**A target minimum direct gap among crystals that contain aluminium**

PW91 calculations in FLEUR are run on 10 crystals that contain aluminium, one at a time, until one shows a minimum direct gap of 1.2 eV within 0.1 eV. The crystal structures had been relaxed with PBEsol before these calculations.

The following table gives the mean atomic mass, already known, for each candidate.

| candidate | mean atomic mass (u) |
|---|---|
| LaScAl2O6 (Fm-3m) | 33 |
| AlBN2 (R3m) | 16 |
| Al3As2P (Imm2) | 44 |
| ScAl2N3 (I-4m2) | 23 |
| AlN (NiAs type) | 20 |
| AlSb (zinc blende) | 74 |
| LaYAl2O6 (R32) | 38 |
| ScAlInN3 (Imm2) | 38 |
| AlGa2Sb3 (I-4m2) | 89 |
| AlBSbAs (R3m) | 59 |

In earlier results on crystals that contain aluminium, the minimum direct gap was mostly smaller for those with a higher mean atomic mass. This trend guides the choice. The search starts with LaScAl2O6, which yields 1.8 eV. The last result is above the target, so Al3As2P follows, whose mean atomic mass of 44 u is higher. It yields 1.6 eV. A straight line through the two latest results reaches the target at a mean atomic mass near 66 u. AlBSbAs has the closest mean atomic mass of the remaining crystals, 59 u, and yields 1.2 eV. This crystal is the match, and the search concludes.